**Finding the biaxial strain in the (100) plane that gives Cs2Pb2Br3Cl3 (Cm) the wanted effective hole mass**

The task here is to find the biaxial strain in the (100) plane at which Cs2Pb2Br3Cl3 (Cm) has an effective hole mass of 0.242 mₑ, allowing 0.004 mₑ either way. The calculations use PBEsol in SIESTA 5.4.2. All structures come from an earlier relaxation with LDA. I can only run the calculation at the following settings: -1.6, -0.8, 0, +0.8 and +1.6 %.

At 0 % the calculation gives 0.186 mₑ. Since the result lies below the target and one run says nothing about the direction, I add a run at +0.8 %, which gives 0.210 mₑ. From the last two runs, a straight line suggests about +1.87 %. I take +1.6 %, the nearest available setting, which gives 0.241 mₑ. This result lies within the tolerance of the target value, so no further run is needed.